Calculations with PBE in VASP 6.6.1 are used to find a pressure for LaTiSO2 (P4/mmm). At that setting, the density should equal 5.73 g/cm³ within 0.02 g/cm³. Runs are possible at 0, 4, 8 and 12 GPa, and at no other setting.

At 0 GPa, the starting point, the value is 5.43 g/cm³. So far the result is too low. It is known that pressure raises the density. The search therefore moves to 8 GPa. The value there is 5.73 g/cm³. That value falls within the tolerance, and the search stops here.